We look for the biaxial strain in the (10-10) plane at which NbN (NiAs type) has a Fermi velocity of 5.249 ×10⁵ m/s, within 0.030 ×10⁵ m/s, using PBEsol in SIESTA 5.4.2. Keep in mind that runs can be done only at -3, -2, -1 and 0 %.

The first run, at 0 %, gives 4.738 ×10⁵ m/s. Since the first run already used a setting at the edge of the range and gave too low a value, only one direction is left. The run with −2 % gives 5.072 ×10⁵ m/s.

From the last two runs, a linear estimate places the target at about −3.1 %. At −3 %, the nearest available setting, we obtain 5.239 ×10⁵ m/s. That is close enough to the target of 5.249 ×10⁵ m/s, and the search stops.